## Dependence of the mean nearest-neighbour distance of PdPt3Ge4 (Pm) on biaxial strain in the (010) plane

The biaxial strain in the (010) plane required for PdPt3Ge4 (Pm) to have a mean nearest-neighbour distance of 2.4955 Å, within a tolerance of 0.0009 Å, is found through a series of PET-OMAD-S calculations in UPET 0.3.1. Runs can be carried out at 0, +0.75, +1.5 and +2.25 %, and at no other setting.

The search begins at 0 %, where the result is 2.4841 Å. It is known that stretching a crystal usually moves its atoms apart. As the result so far is too low, the search moves to +0.75 %, where the value is 2.4894 Å. A linear estimate from the last two results places the target near +1.61 %. The closest setting available, +1.5 %, yields 2.4953 Å. The result therefore matches the target of 2.4955 Å within the tolerance, and no further runs are needed.

The runs are summarized below in the sequence in which they were made.

```
strain (%)  mean nearest-neighbour distance (Å)
0                                        2.4841
0.75                                     2.4894
1.5                                      2.4953
```